Calculations with PBEsol, performed in VASP 6.6.1, are used to determine the biaxial strain in its plane at which Sb2S3 (single layer) attains an electron affinity of 4.304 eV, within 0.010 eV. Results may be obtained at -1.5, -0.75, 0, +0.75 and +1.5 %, but not at intermediate or other settings.

Starting at 0 %, the calculation gives 4.254 eV. The value lies below the target. To establish the direction, a second run is made at +0.75 %, with the result 4.309 eV. This result lies within the tolerance, and the search ended. By interpolation between the calculated points, the setting for exactly 4.304 eV is about +0.682 %.